We're looking among 16 crystals of space group Fm-3m for one with a volume per atom of 16.86 Å³, to within 1.00 Å³. We work through them one by one, using PBEsol in Quantum ESPRESSO. For guidance, this is the known mean atomic mass of each candidate:

```
candidate   mean atomic mass (u)
Na3Bi                         69
Ba2ZrTaO6                     64
Cs2YAgCl6                     68
Ca2FeH6                       16
Cs2AgSbBr6                    97
Rb2KAsF6                      40
Rb2NaScF6                     35
Pd7W                         116
ZrC12                         18
Cs2PtH6                       52
K2MgZnF6                      28
Sr2FeWSe6                     89
Rb2KCrF6                      38
K2YAgBr6                      75
La2TiNiO6                     48
CuPt7                        179
```

In crystals of space group Fm-3m, the trend from earlier results is that the volume per atom is mostly larger where the mean atomic mass is higher. We'll let that guide the choice.

1. The first candidate is ZrC12, which gives 6.98 Å³.
2. Since the result is below the target, we pick Cs2YAgCl6 with its higher mean atomic mass of 68 u. That gives 29.52 Å³.
3. Fitting a straight line through the last two results, we'd want a mean atomic mass of roughly 40 u. Rb2KAsF6 comes closest among the rest at 40 u. It gives 18.74 Å³.
4. A linear estimate from the last two runs points to a mean atomic mass of around 35 u. So next is Rb2NaScF6, at 35 u, and the result is 15.83 Å³.
5. Too low. Next is Rb2KCrF6, whose mean atomic mass is higher at 38 u, and it gives 16.94 Å³.

So the search stops here: this crystal is the one, found after five runs.